Here the share of P replaced by As serves as the setting to be tuned. The goal is a bulk modulus of 69.49 GPa for GaP (zinc blende), within 0.80 GPa, as calculated with PBEsol in VASP. Only the settings 0, 25, 50, 75 and 100 % are accessible in the calculations.

The initial setting is 0 %. It gives 84.82 GPa.

The first run was made at an extreme setting. Its result was too high. This left only the settings on one side as candidates. The next choice was 25 %, which gave 81.01 GPa.

The result moved toward the target without reaching it. A run further along, at 50 %, gives 77.16 GPa.

A linear estimate puts the target at roughly 100 %. The nearest setting, 100 %, gives 69.27 GPa.

This result lies within the tolerance, so the search ends here.